Required biaxial strain in the (001) plane for a given mean nearest-neighbour distance of Al2Ga2InAs5 (Cm)

I want to know at what biaxial strain in the (001) plane the mean nearest-neighbour distance of Al2Ga2InAs5 (Cm) comes to 2.478 Å, within 0.002 Å, and I determine this from PET-OMAD-S calculations run in UPET. The settings open to me are -2, -1, 0, +1 and +2 %. Nothing in between can be run.

At 0 % the result is 2.471 Å. It is known that stretching a crystal usually moves its atoms apart. The value I have is too low, so I stepped to +2 % on the appropriate side and obtained 2.485 Å. The straight line through the last two results meets the target at about +1.0 %. At +1 %, the closest setting, the result is 2.479 Å. This value is acceptable, and I stopped the search.